At what strain along [100] under uniaxial stress does the band gap of V2Zn2O7 (C2/m) come to 1.69 eV, within 0.01 eV? This is settled by calculations with CP2K using LDA. Only the settings -3.6, -2.4, -1.2 and 0 % are accessible to the calculations, which restricts the comparison to these points.

At −1.2 %, the initial calculation yields 1.76 eV. This value is too high, and since a single run cannot show which direction to take, a second run is made at −3.6 %, giving 1.69 eV. This lies within the tolerance, and the search ended there.